This search asks which of 11 crystals of four elements reaches a minimum direct gap of 2.4 eV, within 0.1 eV. The minimum direct gap is computed for a single candidate at each step, with mBJ in VASP 6.6.1. Structural relaxation was done in a separate step with PBEsol, ahead of these calculations. The candidates and their mean atomic mass, which is known in advance, are as follows.

<table>
<tr><th>candidate</th><th>mean atomic mass (u)</th></tr>
<tr><td>MgZnIn4O8 (F-43m)</td><td>48.35</td></tr>
<tr><td>ScAlInN3 (I4mm)</td><td>38.13</td></tr>
<tr><td>SiGe2SnO8 (C2)</td><td>35.00</td></tr>
<tr><td>CaHfAl2O6 (Imm2)</td><td>36.85</td></tr>
<tr><td>Na2TaNbO6 (R3)</td><td>41.58</td></tr>
<tr><td>MgZn4Se4S (Imm2)</td><td>63.38</td></tr>
<tr><td>ScAgSeS (Cc)</td><td>65.96</td></tr>
<tr><td>AlIn2SbAs2 (Imm2)</td><td>88.04</td></tr>
<tr><td>ZnAlInO4 (R3m)</td><td>38.74</td></tr>
<tr><td>SrZrAl2O6 (P4/mmm)</td><td>32.88</td></tr>
<tr><td>MgSc2ZrO6 (P2_1/c)</td><td>30.14</td></tr>
</table>

We let earlier results for crystals of four elements guide the choice. In those, the ones with a higher mean atomic mass mostly have a smaller minimum direct gap.

For MgZn4Se4S, the first candidate, we obtain 3.1 eV.

Since the result is above the target, we pick a crystal with a higher mean atomic mass, namely ScAgSeS (65.96 u). It gives 2.4 eV.

With this result within the tolerance, we have found our crystal after two runs in total.